This entry determines, by calculations with PBE in VASP, the strain along [0001] under uniaxial stress that brings the volume per atom of Zr3P2S3 (P-62m) to 19.712 Å³ within 0.010 Å³. Results can be obtained at -1.5, -1, -0.5 and 0 % and at no other setting.

The search begins at 0 %, which gives 19.946 Å³.

It is known that stretching a crystal usually gives it more volume. With the current value too high, the appropriate next setting is therefore -0.5 %, giving 19.869 Å³.

From the last two runs, a linear estimate puts the target at about -1.52 %. At -1.5 %, the nearest setting to this, the result is 19.717 Å³.

The result meets the target within the tolerance, and the search stops here, after three runs.